Aim: the share of Sn replaced by Ge that brings the Poisson's ratio of Si3Sn (P3m1) to 0.2160, within 0.0009. Method: r2SCAN in the unnamed plane-wave code. I can run the calculations only at the following settings: 0, 33.3, 66.7 and 100 %.

Run 1 is at 0 %. It gives 0.2224. Because the starting setting was already at the edge of the range and its result was too high, the search can only move in one direction. I take 33.3 % and obtain 0.2182. I continue further in the same direction, to 66.7 %. The result is 0.2135. The search ends without a match. Neighbouring settings 33.3 % and 66.7 % bracket the target of 0.2160, yet both results stay outside the tolerance. I record 33.3 % as the closest, with 0.2182, and note that linear interpolation puts the target at about 49 %.